The question is which strain along [0001] under uniaxial stress brings the band gap of MgZnO2 (P3m1) to 1.80 eV, with a tolerance of 0.01 eV. It is answered with PBEsol+D3 calculations in SIESTA. The available settings are limited to 0, +1.5, +3 and +4.5 %.

The search begins at 0 %, which gives 1.86 eV. The first run used the setting at one end of the range. Its value was too high. Only settings on one side are left, so +1.5 % is next. It gives 1.83 eV. From a straight line through the two latest points, the target lies at about +3.0 %. At +3 %, the nearest setting, the result is 1.80 eV. The value falls inside the tolerance, which ends the search.